**Searching among crystals of four elements for a given bulk modulus**

The problem is to find which of 11 crystals of four elements has a bulk modulus of 95.36 GPa, within 7.00 GPa. The bulk modulus is calculated with PBEsol in the unnamed plane-wave code, for one candidate at a time. Earlier work has established the volume per atom of all candidates. The values are as follows.

```
candidate            volume per atom (Å³)
Ge2SnPbSe4 (P4/mmm)                 24.74
FeSO4F (C2/c)                       12.06
AlGaP2Se8 (C2)                      24.83
Sc4AlGaN6 (C2/m)                    10.46
Ga2SbAsN2 (P3m1)                    17.09
Ba2CuTeO6 (I4/mmm)                  13.30
AlGaCdSe4 (I-4)                     25.21
ZrHf2Si3N8 (P1)                     11.56
SrZrTi2O6 (P4/mmm)                  11.36
Cu2B2SeS3 (C2)                      14.40
ZrHfTi2N4 (P4/mmm)                  10.59
```

The choice is guided by a tendency seen in earlier results for crystals of four elements: a larger volume per atom mostly goes with a lower bulk modulus.

1. The first candidate is AlGaCdSe4. Its bulk modulus comes out as 36.87 GPa.
2. The result falls short of the target. We therefore turn to Ge2SnPbSe4, whose volume per atom is smaller at 24.74 Å³, and obtain 58.52 GPa.
3. Since the value is too low, the next candidate should have a smaller volume per atom. We choose Ga2SbAsN2 (17.09 Å³), which gives 89.67 GPa.

This meets the requirement, and the search is complete after three runs.